Which of 12 crystals of space group R3m has a maximum zone-centre phonon frequency without LO shift of 204.3 cm⁻¹, within 10.0 cm⁻¹? Candidates are calculated one at a time with PBE using VASP 6.6.1. Below is the mean atomic mass of each candidate, known before the search.

```
candidate    mean atomic mass (u)
AlAsPN                      36.72
MgAlGaSe4                   62.41
CaBi2O4                     74.58
ZnSnN2                      53.03
K4ZnBiAs                    72.24
ScAlSb2                     78.86
Ga3InSb4                   101.38
AlGa2In2Sb5                100.49
AlGaSbP                     62.36
ZrTiSn2O6                   47.25
In5As3P2                    86.08
Al5AsP4                     33.37
```

Among crystals of space group R3m, a higher mean atomic mass usually goes with a lower maximum zone-centre phonon frequency without LO shift. The search uses this to pick the next candidate.

The search starts with K4ZnBiAs. The result is 286.2 cm⁻¹. This lies above the target. Next is In5As3P2, whose mean atomic mass is higher, at 86.08 u. Its result is 305.8 cm⁻¹. In5As3P2 did not follow the tendency. Its result is further from the target. The mean atomic mass is not the whole story, and the search goes on. To bring the value down, the next candidate is AlGa2In2Sb5, with a higher mean atomic mass, namely 100.49 u. Its result is 301.3 cm⁻¹. The result is above the target. The next candidate should have a higher mean atomic mass. That is Ga3InSb4, at 101.38 u, which gives 203.5 cm⁻¹. This matches the target of 204.3 cm⁻¹ within the tolerance. The search ends with this crystal.